# Search among crystals of space group R3 that contain oxygen for a given volume per atom

Goal: which of 10 crystals of space group R3 that contain oxygen has a volume per atom of 13.5 Å³, within 0.2 Å³? Volume per atom calculated one candidate at a time, with WC in SIESTA.

Each candidate's mean atomic mass is already available. Here it is.

| candidate | mean atomic mass (u) |
|---|---|
| TiFe2BiO6 | 46.45 |
| LiNb2HO6 | 28.98 |
| GaInBi2O6 | 69.85 |
| Ag6AsPO6 | 60.65 |
| ScAlGa2O6 | 30.74 |
| HfZn2SnO6 | 52.40 |
| HfZn2GeO6 | 47.79 |
| HfZn2SiO6 | 43.33 |
| RbLiNb2O6 | 37.42 |
| La5AlO9 | 57.70 |

Earlier results on crystals of space group R3 that contain oxygen: mean atomic mass and volume per atom mostly rise together. A higher mean atomic mass usually means a larger volume per atom. This guides which candidate to try.

Began with HfZn2SiO6, which gives 10.0 Å³.

This is below the target, so a crystal with a higher mean atomic mass is next: Ag6AsPO6, with 60.65 u. It gives 13.6 Å³.

That matches the target of 13.5 Å³. This is the crystal we looked for.